Using PBE in Quantum ESPRESSO, we searched among 12 crystals that contain nitrogen for one whose density is 6.2 g/cm³, allowing a deviation of 0.2 g/cm³, and calculated the candidates one by one.

The following table lists the candidates together with their mean atomic mass, known in advance.

| candidate | structure | mean atomic mass (u) |
|---|---|---|
| YIn4N5 | Immm | 61.82 |
| AlIn3N4 | Pmc2_1 | 53.43 |
| YScGaN3 | P3m1 | 40.93 |
| CdGeN2 | P3m1 | 53.26 |
| ZrHfCN | P-6m2 | 73.93 |
| AlGaIn2As2N2 | P2 | 63.03 |
| Hf2TiN3 | P-3m1 | 74.48 |
| TiSiN2 | R-3m | 25.99 |
| ScN | rock salt | 29.48 |
| GaInAsN | R3m | 68.37 |
| ZrHf2Nb2N5 | R-3m | 70.41 |
| LiMoN2 | R3m | 32.73 |

Earlier results for crystals that contain nitrogen show that those with a higher mean atomic mass mostly also have a higher density, and this was used to guide the choice of candidates.

Our starting point was ZrHfCN, for which the calculation gave 9.9 g/cm³. With the value above the target, we moved to YScGaN3, whose mean atomic mass of 40.93 u is lower, and found 5.7 g/cm³. The result was too low. We therefore chose a candidate with a higher mean atomic mass, CdGeN2 with 53.26 u, and obtained 6.3 g/cm³. This is the crystal that was sought, so the search ended here after three runs.